## Search over strain along [001] under uniaxial stress for a target mean nearest-neighbour distance in In6Bi2Sb3P (Cm)

For In6Bi2Sb3P (Cm), we look for the strain along [001] under uniaxial stress that gives a mean nearest-neighbour distance of 2.7485 Å within 0.0005 Å, using PBEsol calculations in the unnamed code. The setup permits runs at 0, +1, +2 and +3 %. No intermediate or further settings enter the calculation.

We begin with a run at 0 %. It gives 2.7457 Å. The current value is too low. Since stretching a crystal usually moves its atoms apart, the search moves to +2 %, which gives 2.7521 Å. Drawing a straight line through the last two results, we expect the target at about +0.9 %. The run at +1 %, the nearest setting, yields 2.7488 Å. With this result inside the tolerance around the target of 2.7485 Å, the search concludes after three runs.

The table below lists all runs described above, in the order in which we make them.

| strain (%) | mean nearest-neighbour distance (Å) |
|---|---|
| 0 | 2.7457 |
| 2 | 2.7521 |
| 1 | 2.7488 |